Question: which of 14 crystals of space group P-3m1 has a minimum direct gap of 4.954 eV, within 0.100 eV? The minimum direct gap is calculated for one candidate at a time, with HSE06@PBE in GPAW 26.7.0. The crystal structures were relaxed beforehand with r2SCAN+D3(BJ). Listed below is the mean atomic mass of every candidate, known in advance.

```
candidate  mean atomic mass (u)
Al2SeS                    41.25
HfSn2S6                   67.59
ZrMo2O8                   37.37
W2SeS3                    90.47
In4SeS3                   79.30
MgH2O2                    11.66
ZrSnS4                    56.36
ZrSn2S6                   57.89
Zr2HfS6                   61.48
In2SeS                    85.17
MoTeSe                   100.84
ZrSnSe4                   87.64
Ga2SeS                    62.62
ZnH2O2                    19.88
```

Among crystals of space group P-3m1, a higher mean atomic mass mostly goes with a smaller minimum direct gap, according to earlier results. The choice follows this.

1. Beginning with ZrSn2S6 gives 2.574 eV.
2. The result lies below the target. The next candidate therefore has a lower mean atomic mass: ZnH2O2, at 19.88 u, which gives 4.922 eV.

It meets the target of 4.954 eV. This is the crystal sought.